Target density for Ga4As3P (Amm2): search over biaxial strain in the (001) plane

Calculations with PBEsol in the unnamed code are used to determine the biaxial strain in the (001) plane at which the density of Ga4As3P (Amm2) equals 4.963 g/cm³, within 0.020 g/cm³. Runs can be performed at -3, -1.5, 0, +1.5 and +3 %, and at no other setting.

The search starts at −1.5 %, with a result of 5.135 g/cm³. It is known that stretching a crystal usually lowers its density. As the value was too high, the search moved to +1.5 %, and the result was 4.968 g/cm³. The result agrees with the target of 4.963 g/cm³ within the tolerance, so no further runs were made.